Which of 16 gallium-doped crystals that contain oxygen has a substitution energy of 2.8 eV, within 0.3 eV? The substitution energy is calculated with PBE in Quantum ESPRESSO 7.5, one candidate at a time. Earlier calculations give the change in volume per atom of each candidate:

<table>
<tr><th>candidate</th><th>crystal structure</th><th>defect</th><th>change in volume (%)</th></tr>
<tr><td>AlInCdO4</td><td>R3m</td><td>Ga-doped, cell of 28 atoms</td><td>1.102</td></tr>
<tr><td>Co2SiO4</td><td>spinel</td><td>Ga-doped, cell of 28 atoms</td><td>1.954</td></tr>
<tr><td>ZrHfSi2O8</td><td>I-4</td><td>Ga-doped, cell of 24 atoms</td><td>2.799</td></tr>
<tr><td>CdAl2O4</td><td>spinel</td><td>Ga-doped, cell of 56 atoms</td><td>-0.618</td></tr>
<tr><td>Sc2Si2O7</td><td>C2/m</td><td>Ga-doped, cell of 33 atoms</td><td>2.547</td></tr>
<tr><td>HfGe2SnO8</td><td>I-4</td><td>Ga-doped, cell of 48 atoms</td><td>0.586</td></tr>
<tr><td>Ba2SrTi3O9</td><td>P4mm</td><td>Ga-doped, cell of 30 atoms</td><td>-0.220</td></tr>
<tr><td>MgCdC2O6</td><td>R-3</td><td>Ga-doped, cell of 40 atoms</td><td>1.590</td></tr>
<tr><td>Si2N2O</td><td>Cmc2_1</td><td>Ga-doped, cell of 30 atoms</td><td>2.500</td></tr>
<tr><td>SiO2</td><td>P4_12_12</td><td>Ga-doped, cell of 24 atoms</td><td>4.339</td></tr>
<tr><td>NiO</td><td>R-3m</td><td>Ga-doped, cell of 28 atoms</td><td>1.243</td></tr>
<tr><td>ZrMnO3</td><td>R3c</td><td>Ga-doped, cell of 40 atoms</td><td>-0.440</td></tr>
<tr><td>Hf2SiSnO8</td><td>I-4m2</td><td>Ga-doped, cell of 48 atoms</td><td>1.383</td></tr>
<tr><td>SiGeN2O</td><td>Cm</td><td>Ga-doped, cell of 30 atoms</td><td>3.267</td></tr>
<tr><td>MgZn4CdO6</td><td>P3m1</td><td>Ga-doped, cell of 36 atoms</td><td>0.294</td></tr>
<tr><td>HfGeO4</td><td>Cmmm</td><td>Ga-doped, cell of 24 atoms</td><td>1.254</td></tr>
</table>

Among gallium-doped crystals that contain oxygen, earlier results link a larger change in volume per atom to a higher substitution energy in most cases. The search uses this. First calculated is Ga-doped MgCdC2O6: 4.7 eV. Above the target. Next is Ga-doped HfGe2SnO8, whose change in volume per atom is smaller at 0.586 %, giving 1.5 eV. A straight line through the last two results puts the target at a change in volume per atom of about 0.994 %. Of the remaining candidates, Ga-doped AlInCdO4 comes nearest, at 1.102 %, and gives 2.6 eV. This crystal is the one sought, and the search ends.